## Searching among crystals of space group I4/mmm for a crystal with a chosen elastic constant C11

Target for this search: an elastic constant C11 of 329 GPa, within 20 GPa, among 10 crystals of space group I4/mmm. Candidates are calculated in turn with PBE in GPAW. From earlier calculations, formation energy is already known for each candidate:

| candidate | formation energy (eV/atom) |
|---|---|
| WMo2 | -0.01 |
| SrGe2 | -0.18 |
| NbW2 | -0.07 |
| NbRe2 | -0.02 |
| K5Ca2P3 | -0.53 |
| HfAl3 | -0.39 |
| Li2PdH4 | -0.30 |
| CsRb3H2Br2 | -0.96 |
| Nb2Mo | -0.10 |
| SrC2 | -0.06 |

For crystals of space group I4/mmm, earlier results indicate that elastic constant C11 is mostly higher where formation energy is higher. The search uses this to pick candidates.

Starting with K5Ca2P3, the calculation gives 43 GPa. Since the result is too low, NbW2 is chosen next for its higher formation energy of -0.07 eV/atom, and it gives 440 GPa. Joining the last two results by a straight line gives a formation energy of about -0.20 eV/atom. SrGe2, with -0.18 eV/atom, is nearest among those left and yields 39 GPa. From the last two results, a straight line points to a formation energy of about -0.10 eV/atom. Closest to that is Nb2Mo, with -0.10 eV/atom, which gives 330 GPa. Here the result is within the tolerance around the target 329 GPa, so this is the crystal sought.